Among 15 crystals that contain arsenic, the aim is a longitudinal speed of sound of 3.988 km/s within 0.090 km/s. Candidates are calculated one after another with GFN1-xTB in tblite. Earlier calculations give the following values of mean nearest-neighbour distance for the candidates.

```
candidate	structure	mean nearest-neighbour distance (Å)
Ga3InAs4	P-43m	2.491
Al4As3P	Cm	2.388
In8As5P3	Amm2	2.597
Al4GaInAs4P2	Pmm2	2.392
B3AsP2	Cm	1.988
AlGa4As4N	R3m	2.335
Al3GaSbAs3	R3m	2.444
Al5As2P3	C2	2.388
In7As6P	R3	2.613
Al2In3AsP4	Cm	2.440
AlGa2In3As3P3	P31m	2.452
Al2Ga2SbAs3	Pm	2.454
Al5As4P	Imm2	2.395
AlGa3In2AsP5	P1	2.426
In3AsP2	Pmm2	2.588
```

In earlier results for crystals that contain arsenic, those with a larger mean nearest-neighbour distance were mostly the ones with a lower longitudinal speed of sound. This is used to pick the next candidate. The first candidate is In3AsP2, with a longitudinal speed of sound of 4.239 km/s. Too high. Moving to a larger mean nearest-neighbour distance, the next choice is In7As6P (2.613 Å), which yields 3.646 km/s. With the value below the target, In8As5P3 is tried next for its smaller mean nearest-neighbour distance of 2.597 Å. The result is 3.943 km/s. That is close enough to 3.988 km/s, so the search stops after three runs.